**Finding the biaxial strain in the (0001) plane that gives Zn2Sn3O8 (P6_3mc) its wanted density**

This search targets a density of 6.25 g/cm³, within 0.01 g/cm³, for Zn2Sn3O8 (P6_3mc). The variable is the biaxial strain in the (0001) plane, and SevenNet-0 calculations in SevenNet supply each value. Runs are available at -3, -2, -1 and 0 % and at no other settings.

A first run at 0 % returns 6.20 g/cm³.

The search now has a value that is too low. Because stretching a crystal usually lowers its density, it turns to -2 %, and this run produces 6.30 g/cm³.

The linear estimate from the last two runs points to about -1.0 %. We run the nearest available setting, -1 %, and obtain 6.25 g/cm³.

This is within the tolerance of the target value, so the search ends.